Which of 13 crystals of space group P-3m1 has a maximum zone-centre phonon frequency without LO shift of 204.9 cm⁻¹, within 20.0 cm⁻¹? To answer this, the maximum zone-centre phonon frequency without LO shift is calculated with PET-MAD-S 1.6 in UPET for one candidate after another. Earlier calculations give the bulk modulus of each candidate, as listed below.

```
candidate,bulk modulus (GPa)
Zr3CN2,215.39
Ti3CN2,251.92
KTlCl2,19.43
Al6CuPt2,114.14
Hf3CN2,218.15
AlCu2Ag,113.10
Ba3SeS2,43.11
GeSn2Te2Se,43.04
As3Se2S,72.22
GaTlAg2O4,121.65
Sc2InN3,193.51
Nb4Ru2CN,231.16
Nb3Mo3C2N4,278.89
```

The selection is guided by a trend seen in earlier results for crystals of space group P-3m1: a higher bulk modulus mostly comes with a higher maximum zone-centre phonon frequency without LO shift.

A first calculation for Ti3CN2 gives a maximum zone-centre phonon frequency without LO shift of 609.1 cm⁻¹. That is too high. A candidate with a lower bulk modulus is needed, so As3Se2S (72.22 GPa) comes next and gives 198.7 cm⁻¹. That value is close enough to 204.9 cm⁻¹, so this crystal is the one sought, found after two runs.